For CsLi3S2 (P-3m1), we search for the share of Li replaced by Au that brings the density to 1.660 g/cm³ within 0.200 g/cm³. Each run is a PBE calculation in GPAW 26.7.0. We can run the calculation at 0, 33.3, 66.7 and 100 %, and at no other setting.

A first run at 33.3 % yields 3.433 g/cm³. Too high so far. We need a second point to see the trend, and a run at 100 % gives 6.514 g/cm³. The direction was wrong. Going to the other side, to 0 %, gives 1.773 g/cm³. That is close enough to the target of 1.660 g/cm³, and the search stops after three runs.